We search 10 crystals of space group P4/mmm for a volume per atom of 17.0 Å³, within 1.0 Å³. Each candidate is calculated in turn with PBE in VASP.

Each candidate is listed below with its known mean atomic mass.

```
candidate  mean atomic mass (u)
CsHoCu                    120.5
ScAl5                      30.0
ZrAgO4                     43.8
KTmI4                     119.3
Be2CdO3                    29.7
BaTlH5                     49.5
NaInSe                     72.3
Lu3AlN4                    76.0
SnBi2O5                    77.1
CsCaF4                     41.5
```

Among crystals of space group P4/mmm, earlier results link a higher mean atomic mass to a larger volume per atom in most cases. This guides the search.

1. The first candidate is KTmI4. Its volume per atom comes out at 70.9 Å³.
2. This is too high. So a crystal with a lower mean atomic mass is next: Be2CdO3, with a mean atomic mass of 29.7 u. It gives 8.8 Å³.
3. From the last two results, a linear estimate gives a mean atomic mass of about 41.5 u. Among the remaining crystals, CsCaF4 is nearest, at 41.5 u. The calculation gives 22.2 Å³.
4. This lies above the target. We therefore try ScAl5, whose mean atomic mass is lower, at 30.0 u. Its result is 17.4 Å³.

This is the crystal that was looked for. The search took four runs.